Calculations (rigid-ion Morse, LAMMPS) are used to find at which share of Mg replaced by Zn the volume per atom of MgO (rock salt) equals 9.54 Å³, to within 0.02 Å³. Calculations can be carried out at 0, 25, 50 and 75 % and at no other settings.

At 25 %, 9.41 Å³ is obtained. Too low, but one run does not show which way to go. At 75 %, 9.17 Å³ is obtained. Since the last step was in the wrong direction, the next run is at 0 %: 9.53 Å³. This falls within the tolerance, so no further settings were tried.

All runs described above are listed below in the order in which they were carried out.

\begin{tabular}{lr}
\hline
share replaced (\%) & volume per atom (Å³) \\
\hline
25 & 9.41 \\
75 & 9.17 \\
0 & 9.53 \\
\hline
\end{tabular}